Using PBE in VASP 6.6.1, I searched for the pressure at which the lattice parameter a of TiWN2 (R-3m) equals 3.005 Å, within a tolerance of 0.001 Å. Runs are possible only at the following settings: 0, 1.5, 3 and 6 GPa.

A first run at 3 GPa gave a value of 3.001 Å. It is known that pressure usually shortens the lattice parameters. As the value was too low, the next run used 1.5 GPa, and the result was 3.005 Å. As this is within the tolerance, no further runs were needed. The search took two runs in total.